The goal was to identify which of 10 point defects in crystals that contain scandium has a maximum gap near the Fermi level of 0.304 eV to within 0.050 eV. For this purpose, the maximum gap near the Fermi level was calculated with rev-vdW-DF2 in VASP, one candidate after another.

The table below lists the change in volume per atom of each candidate, as known from earlier calculations.

| candidate | crystal structure | defect | change in volume (%) |
|---|---|---|---|
| ScGe2SbTe5 | P3m1 | Hf-doped, cell of 36 atoms | -0.035 |
| Sc2Ge2Te5 | P-3m1 | Hg-doped, cell of 36 atoms | 0.833 |
| ScHO2 | Cmc2_1 | 25% N | 5.975 |
| ScGeBiTe4 | R3m | Sb-doped, cell of 28 atoms | 1.615 |
| Sc2GeSb2Se7 | P-3m1 | 14.3% I | 3.792 |
| ScGe2SbSe5 | P3m1 | 5% Cl | 0.518 |
| ScSnSbTe4 | R3m | I-doped, cell of 28 atoms | 0.758 |
| ScGeSbTe4 | R3m | Li-doped, cell of 28 atoms | -1.271 |
| ScAlSe3 | P3m1 | Pb-doped, cell of 35 atoms | 3.635 |
| Sc2Ge2S5 | P-3m1 | Ti-doped, cell of 36 atoms | -1.130 |

Among point defects in crystals that contain scandium, earlier results indicate that a larger change in volume per atom is mostly accompanied by a larger maximum gap near the Fermi level. This relation was used to select the next candidate.

For the first candidate, Ti-doped Sc2Ge2S5, we obtain a maximum gap near the Fermi level of 0.641 eV.

This is above the target, so we turned to a crystal with a smaller change in volume per atom, namely Li-doped ScGeSbTe4 (-1.271 %), which gives 0.273 eV.

With agreement within the tolerance, this crystal is the one sought, found after two runs.